# Screening films that contain magnesium for a target surface energy

The search looked for a surface energy of 0.289 J/m², within 0.060 J/m², among 15 films that contain magnesium. Each candidate was calculated in turn in the unnamed plane-wave code at the r2SCAN level. The mean nearest-neighbour distance of each candidate, known from earlier calculations, was as follows.

```
candidate          crystal structure    film  mean nearest-neighbour distance (Å)
La2MgMnO6(11-20)                 R-3   8.2 Å                                1.977
MgGeO3(10-11)                    R-3  16.4 Å                                1.869
MgNi2Sn(110)                 Heusler   8.6 Å                                2.568
MgSiP2(110)                    I-42d   8.1 Å                                2.278
Mg3Zn2CdO6(10-10)               P31m  14.9 Å                                1.959
Mg2ZnCdO4(11-20)                P3m1   8.3 Å                                1.954
MgCdTe2(11-20)                  P3m1   9.1 Å                                2.760
MgCdSe2(11-20)                   R3m   6.5 Å                                2.546
MgAg2GeTe4(100)                I-42m  12.7 Å                                2.647
MgCuO3(0001)                     R-3   9.1 Å                                1.900
ScAlMgO4(11-20)                  R3m   4.9 Å                                1.891
MgHgS2(010)                       Cm  10.3 Å                                2.437
MgGa3Ni4(10-10)                 R-3m   3.6 Å                                2.364
Mg2CdO3(10-10)                 P-3m1   8.1 Å                                1.992
Mg2SnS3(010)                    Immm   8.2 Å                                2.623
```

The choice of candidates followed earlier results for films that contain magnesium, in which a larger mean nearest-neighbour distance mostly came with a lower surface energy.

First, ScAlMgO4(11-20) was taken, giving a surface energy of 1.565 J/m². Since the value exceeded the target, the next candidate was MgCdSe2(11-20), with a larger mean nearest-neighbour distance of 2.546 Å. Its result was 0.477 J/m². From the last two results, a straight line gave a mean nearest-neighbour distance of about 2.659 Å for the target. MgAg2GeTe4(100), at 2.647 Å, was the nearest remaining crystal and gave 0.426 J/m². To bring the value down, MgCdTe2(11-20) was calculated next, its mean nearest-neighbour distance being 2.760 Å and thus larger. The result was 0.290 J/m². With this result the crystal sought was found, and no further candidates were calculated.